**Which pressure gives HfC (rock salt) the lattice parameter a we want**

This search looks for the pressure that gives HfC (rock salt) a lattice parameter a of 4.532 Å, within 0.005 Å. All runs use PBEsol in Quantum ESPRESSO. Only a fixed set of settings is available for runs, namely 0, 5, 10, 15 and 20 GPa.

The first run, at 0 GPa, gives 4.609 Å. So far the result is too high. The physics helps here: pressure usually shortens the lattice parameters. Following that, we go to 5 GPa, which gives 4.580 Å. The last two runs, joined by a straight line, point to about 13.3 GPa. So we take 15 GPa, the closest available setting, which gives 4.529 Å. This falls inside the tolerance, so the search is finished.

Here are all the runs described above, in the order we did them:

| pressure (GPa) | a (Å) |
|---|---|
| 0 | 4.609 |
| 5 | 4.580 |
| 15 | 4.529 |